For NbS2 (single layer), the aim is a film height of 3.00 Å, within 0.01 Å, and the biaxial strain in its plane needed for it is sought through calculations with PBEsol in VASP. Runs could be performed at -3, -1.5, 0, +1.5 and +3 % and at no other settings.

Starting at 0 %, the value obtained is 3.08 Å. The value exceeds the target, and with only one run the direction is unknown. A second run at -1.5 % gives 3.13 Å. By a linear estimate from the last two runs, the target lies at about +2.4 %. At +3 %, the nearest setting available, the value is 3.00 Å. The result falls within the tolerance, which concluded the search.